Calculations with r2SCAN in VASP, done one candidate at a time, were used to find which of 15 crystals of space group Imm2 that contain nitrogen has a density of states near the Fermi level of 0.66 states/eV per atom, within 0.02 states/eV per atom. Earlier calculations give the following mean nearest-neighbour distances for the candidates:

\begin{tabular}{lr}
\hline
candidate & mean nearest-neighbour distance (Å) \\
\hline
TiNb3N2 & 2.10 \\
Hf3TiN4 & 2.22 \\
Hf2Ti2WN5 & 2.17 \\
Ti3Nb2C2N3 & 2.15 \\
Hf2Ti3C2N3 & 2.17 \\
Ga5As4N & 2.26 \\
TiMo3N2 & 2.09 \\
ZrHf2CN2 & 2.26 \\
Zr3HfNbN5 & 2.25 \\
ZrNb2CN2 & 2.21 \\
Ti2VMoN2 & 2.01 \\
ZrHf3N4 & 2.26 \\
Hf3VN4 & 2.19 \\
ZrHfTaNb2N5 & 2.20 \\
AlIn2SbN2 & 2.17 \\
\hline
\end{tabular}

Among crystals of space group Imm2 that contain nitrogen, a larger mean nearest-neighbour distance has mostly gone with a lower density of states near the Fermi level in earlier results, so the search uses that. Starting with ZrHf3N4, the density of states near the Fermi level comes out as 0.23 states/eV per atom. Since the value is too low, a smaller mean nearest-neighbour distance is needed. TiMo3N2, with 2.09 Å, gives 0.35 states/eV per atom. Too low. Moving to a smaller mean nearest-neighbour distance, I ran Ti2VMoN2 (mean nearest-neighbour distance 2.01 Å) and got 0.65 states/eV per atom. This crystal meets the target within the tolerance. Total: three runs.